Finding the pressure at which Li2Te (antifluorite) reaches a chosen minimum optical phonon frequency

Calculations with r2SCAN in the unnamed plane-wave code are used to find out which pressure brings the minimum optical phonon frequency of Li2Te (antifluorite) to 292 cm⁻¹, to within 5 cm⁻¹. Calculations can only be carried out at the following settings: 0, 2, 4 and 6 GPa.

At 0 GPa, the first calculation gives 251 cm⁻¹. Since the first result was too low and it came from the setting at the very end of the range, the search had to move in the only direction left. This led to 2 GPa, which gave 282 cm⁻¹.

Since the last step was in the right direction but too small, the next run is made at 4 GPa. The value there is 308 cm⁻¹. Between 2 GPa and 4 GPa there are no further settings to try, and the target of 292 cm⁻¹ lies between their results without either being within the tolerance. The closest result is 282 cm⁻¹, obtained with 2 GPa. A straight line between the two points crosses the target at about 2.8 GPa.